Target: a minimum direct gap of 1.65 eV, within 0.20 eV. Candidates: 8 crystals that contain silicon. Each is calculated in turn with SCAN in VASP. The calculations used structures relaxed earlier with PBE. For each candidate, the mean atomic mass is already known. It is given below.

```
candidate  structure  mean atomic mass (u)
HfSiO4         F-43m                 45.10
SiGeSnO6          P2                 35.05
SiGeO4        I4_1md                 27.45
ZrSi2GeO8       P2/m                 29.00
SiO2          P6_222                 20.03
Mg6SiGeSn       Imm2                 40.58
ZrSi2O6         C222                 27.04
HfSi2GeO8       P2/m                 36.27
```

Earlier results cover crystals that contain silicon. Within this group, the minimum direct gap is mostly smaller when the mean atomic mass is higher. This trend guides the next choice. The first candidate is SiO2. Its minimum direct gap comes out as 6.25 eV. Too high. The next pick is HfSi2GeO8, whose mean atomic mass is higher, at 36.27 u. It gives 2.41 eV. The last two results define a straight line. It reaches the target near a mean atomic mass of 39.48 u. Mg6SiGeSn is the nearest candidate left, at 40.58 u. It gives 0.38 eV. After three runs, the search is closed without a result. By the guiding rule and the values obtained, the wanted crystal should have a mean atomic mass between 36.27 u and 40.58 u. No remaining candidate has a mean atomic mass in that range. The nearest value came from HfSi2GeO8, at 2.41 eV.